The mean nearest-neighbour distance of Sc3AlN4 (C2/m) should reach 2.1455 Å within 0.0020 Å. The biaxial strain in the (001) plane is varied to find the point. Method: PET-OMat-S, program: UPET 0.3.1. The choice is limited to -2.4, -1.6, -0.8 and 0 %. Runs at other settings are not possible.

The first run is at -2.4 %. It gives 2.1308 Å.

The result is too low. From physics, stretching a crystal usually moves its atoms apart. That points to -1.6 % as the next setting. -1.6 % gives 2.1468 Å.

This is close enough. The search is complete after two runs.

Exactly 2.1455 Å corresponds to about -1.665 %, interpolated between runs.